In this exercise we ask at which pressure the lattice parameter a of CdSnO2 (P4mm) reaches 3.8364 Å, within 0.0020 Å. We answer the question with LDA calculations in CP2K. Only 0, 1.5, 3 and 4.5 GPa are available as settings for the runs, and any answer must be chosen from among them.

The first calculation, at 1.5 GPa, yields 3.8486 Å. Our current result is too high, and we know that pressure usually shortens the lattice parameters. This tells us which side of the range to search, and the next run, with 4.5 GPa, gives 3.8274 Å.

The linear estimate based on the last two runs is about 3.2 GPa. Since 3 GPa is the nearest setting we have, we run there and find 3.8358 Å. Since the value now falls within the tolerance, no further runs are needed, and the search finishes after three runs.